Here we search 9 crystals of three elements for one whose mean nearest-neighbour distance comes to 2.66 Å within 0.03 Å. Calculations with r2SCAN+D3(BJ) in VASP are run for one candidate at a time.

To guide the search, we can use the mean atomic mass of each candidate, which is already known and given in the table.

| candidate | mean atomic mass (u) |
|---|---|
| InB7N8 (P-6m2) | 18.91 |
| MgZnO2 (P3m1) | 30.42 |
| Ga2AsP (P-4m2) | 61.34 |
| WAsBr (Pm) | 112.89 |
| Ca2PbO4 (Pbam) | 50.19 |
| ZnSn7O8 (Pmm2) | 64.02 |
| GaAlSb2 (P-4m2) | 85.06 |
| ZrHf2Se6 (C2/m) | 102.45 |
| WSnS4 (Cm) | 71.80 |

For crystals of three elements, earlier results show that the mean atomic mass and the mean nearest-neighbour distance mostly rise together, so that a higher mean atomic mass goes with a larger mean nearest-neighbour distance. We used this trend to pick the next candidate.

We begin the search with Ga2AsP and obtain a mean nearest-neighbour distance of 2.38 Å.

The result is below the target. Following the rule of thumb, we turn to a higher mean atomic mass and try GaAlSb2 (85.06 u), which gives 2.65 Å.

This crystal fulfils the target of 2.66 Å. It is the one we were looking for, found after two runs.